Which of 12 crystals that contain gallium has a band gap of 5.10 eV, within 0.20 eV? The band gap is calculated with mBJ in VASP, one candidate at a time. All structures were relaxed with PBEsol before these calculations.

The mean atomic mass of each candidate is already known and is listed below.

\begin{tabular}{lr}
\hline
candidate & mean atomic mass (u) \\
\hline
AlGaAg2O4 (C2/m) & 47.1 \\
AlGa3BiAs3 (Pm) & 83.7 \\
ScAl2GaO6 (R3) & 26.5 \\
AlGaIn2N4 (Pc) & 47.8 \\
AlGaO3 (R-3c) & 28.9 \\
Al5Ga2As7 (C2) & 57.1 \\
Ga2In2SbP3 (Cmm2) & 73.0 \\
GaIn3Sb2As2 (Fmm2) & 100.9 \\
Y6AlGaCd2S14 (P3) & 54.3 \\
GaAlN2 (P-4m2) & 31.2 \\
YGaCu2O4 (P-3m1) & 43.7 \\
LiGaO2 (R-3m) & 27.2 \\
\hline
\end{tabular}

In earlier results for crystals that contain gallium, the band gap is mostly smaller when the mean atomic mass is higher. This relation is used to select the next candidate.

The search starts with GaIn3Sb2As2, which gives 0.32 eV.

Too low. Moving to a lower mean atomic mass, the next candidate is AlGaIn2N4 (47.8 u), with a result of 1.94 eV.

Since the value falls short of the target, a crystal with a lower mean atomic mass is chosen next. This is ScAl2GaO6, at 26.5 u, which gives 6.52 eV.

A linear estimate based on the last two results points to a mean atomic mass of about 33.1 u, and GaAlN2, the nearest remaining candidate at 31.2 u, yields 3.95 eV.

Linear estimation from the last two results places the target near a mean atomic mass of 29.1 u. The closest remaining candidate is AlGaO3, at 28.9 u, which gives 5.05 eV.

The search ends here, since this crystal meets the target within the tolerance.